Which of the crystals of space group Pm has the wanted minimum direct gap

The aim is to find, among 11 crystals of space group Pm, one with a minimum direct gap of 1.324 eV, within 0.100 eV. Candidates are calculated one by one with PBEsol in Quantum ESPRESSO 7.5. Earlier calculations give the volume per atom of each candidate:

| candidate | volume per atom (Å³) |
|---|---|
| Cd4Te3Se | 32.754 |
| KCuH2O2 | 11.575 |
| Ga4TeSeS2 | 25.603 |
| MgBe3O4 | 8.046 |
| Si5GeN8 | 10.781 |
| Zn4SeS3 | 19.942 |
| Al2GaInAs3P | 23.345 |
| InAlN2 | 10.448 |
| Al2Ga2AsP3 | 20.868 |
| Al4Sb2AsP | 25.086 |
| CdSnH2O4 | 10.027 |

The choice is guided by earlier results for crystals of space group Pm: where the volume per atom is larger, the minimum direct gap is mostly smaller.

First: Al4Sb2AsP. Result: 0.642 eV.

The result falls short of the target, so a crystal with a smaller volume per atom follows. Al2Ga2AsP3, with 20.868 Å³, gives 1.273 eV.

This crystal meets the target of 1.324 eV, and the search ends after two runs.